Among 15 crystals of three elements, the question is which has a band gap of 0.67 eV, within 0.10 eV. To answer it, candidates are calculated in turn with PBEsol in the unnamed code.

The table below lists the formation energy of each candidate, taken from earlier calculations.

```
candidate         structure  formation energy (eV/atom)
ThTiB4                 Cmmm                      -0.734
MgTiN2                 P3m1                      -1.291
Ti4NiCu5             P4/mmm                      -0.052
InCuAg2                Pmm2                       0.004
WSeO6                 Fm-3m                      -1.169
In3Cu5O4               C2/m                      -0.379
AlBiO3                  R-3                      -2.121
BeSO4                   I-4                      -1.929
Si9SnC2                  Cm                       0.348
TiNiO3                  R-3                      -2.131
Ba3Sn2Te7            I4/mmm                      -0.848
VTlO3                  Pbcm                      -1.941
HfSnO4                 Pnc2                      -2.611
NbMoSi4              P4/mmm                      -0.581
ScAlO3     cubic perovskite                      -2.941
```

Within crystals of three elements, the band gap has mostly been smaller where the formation energy is higher, according to earlier results. This rule, limited to crystals of three elements, steers the choice of candidates.

The first candidate is InCuAg2, with a band gap of 0.00 eV. Since the result lies below the target, we turn to a crystal with a lower formation energy. This is In3Cu5O4, at -0.379 eV/atom, and it gives 0.00 eV. The value is too low. A lower formation energy should help, so ThTiB4 (-0.734 eV/atom) is next. Its result is 0.00 eV. Because this is too low, we try WSeO6, which has a lower formation energy (-1.169 eV/atom), and obtain 0.62 eV. This crystal meets the target of 0.67 eV, and the search stops after four runs.